# Searching among crystals that contain zinc for a chosen maximum zone-centre phonon frequency without LO shift

Suppose we need a crystal with a maximum zone-centre phonon frequency without LO shift of 326.94 cm⁻¹, within 5.00 cm⁻¹, from a set of 10 crystals that contain zinc. Calculations with PET-MAD-S 1.6 in UPET are done for one candidate after another. The table below lists the bulk modulus of each candidate, taken from earlier calculations.

```
candidate,structure,bulk modulus (GPa)
Zn5SeS4,R3m,71.93
ZnCu2PbS4,Ama2,52.46
Zn2SnPCl3,P4/mmm,54.40
Zn4TeSe2S,Pmm2,59.07
ZnTe,wurtzite,46.91
Zn2BeSeS2,Imm2,74.95
Zn5HgTe5Se,P3m1,46.56
Zn4CdTe2S3,R3m,58.26
Mg2Zn2TeSe3,Cm,49.83
CaZn2AsP,P2/m,58.37
```

In earlier results for crystals that contain zinc, the bulk modulus and the maximum zone-centre phonon frequency without LO shift mostly rise together, those with a higher bulk modulus having a higher maximum zone-centre phonon frequency without LO shift. We follow this trend in choosing.

A first calculation for Zn4TeSe2S yields a maximum zone-centre phonon frequency without LO shift of 297.15 cm⁻¹. Being below the target, this points to a higher bulk modulus, so we try Zn5SeS4 at 71.93 GPa. It yields 331.92 cm⁻¹. This is the crystal that was sought, so the search ends here.